This memo reports a search for the pressure at which ZrHf2Se4S2 (Cm) has a mean nearest-neighbour distance of 2.57 Å, to within 0.01 Å. All runs use PET-MAD-S 1.6+D3(BJ) in UPET. Only the following settings can be checked: 0, 2, 4 and 8 GPa.

The first run, at 0 GPa, gives 2.60 Å. The value so far is too high. Since pressure usually brings the atoms closer together, the next run moves to 4 GPa, which gives 2.57 Å. This lies within tolerance of the target of 2.57 Å, and the search ends after two runs.